At what pressure does the band gap of Si3Ge (P-4m2) reach 0.745 eV, to within 0.006 eV? Calculations with HSE03 in VASP answer the question. Before any of these values were calculated, the structures were relaxed using PBEsol. Only certain settings are open to the calculations here, namely 0, 1.5, 3 and 6 GPa.

We begin at 0 GPa, which yields 0.792 eV. The search began at an extreme setting, and the result came out too high. That leaves settings on one side only. Trying 1.5 GPa next gives 0.759 eV.

Since the last step helped but did not reach the target, the following run is further along, at 3 GPa, with a result of 0.728 eV. The target of 0.745 eV falls in the gap between two neighbouring settings, 1.5 GPa and 3 GPa, and neither result is within the tolerance. The search therefore stops with 1.5 GPa as the closest, at 0.759 eV. Drawing a straight line between the two results suggests the target would be met at about 2.2 GPa.